For CdSe (wurtzite), the shear strain between [11-20] and [0001] that gives a band gap of 0.515 eV, within 0.005 eV, is sought with PBEsol calculations in the unnamed code. The search is limited to runs at 0, +2.25, +4.5 and +6.75 %.

At +6.75 %, the result is 0.444 eV. The first run sat at the edge of the settings and fell short. Only one side is left to try. +4.5 % comes next and yields 0.481 eV. A linear estimate from the last two runs puts the target near +2.4 %. The closest setting, +2.25 %, yields 0.517 eV. This is within tolerance of the target, 0.515 eV, and the search ends after three runs.